### Lattice parameter a of NbRu3 (Cu3Au type) versus pressure: search for a target value

The lattice parameter a of NbRu3 (Cu3Au type) should reach 3.826 Å, within 0.002 Å. The pressure needed for this is found by r2SCAN+rVV10 calculations in VASP. Results can be obtained for 0, 2.5, 5, 7.5 and 10 GPa, but not for intermediate or other settings.

Starting at 0 GPa, the result is 3.866 Å.
The value so far is too high. Since pressure usually shortens the lattice parameters, the next setting is 5 GPa, which gives 3.845 Å.
A linear estimate from the last two runs gives about 9.5 GPa. The closest setting available is 10 GPa, which yields 3.826 Å.
The target of 3.826 Å is reached at 10 GPa, with 3.826 Å, after three runs.

The table lists every run above in the order carried out.

| pressure (GPa) | a (Å) |
|---|---|
| 0 | 3.866 |
| 5 | 3.845 |
| 10 | 3.826 |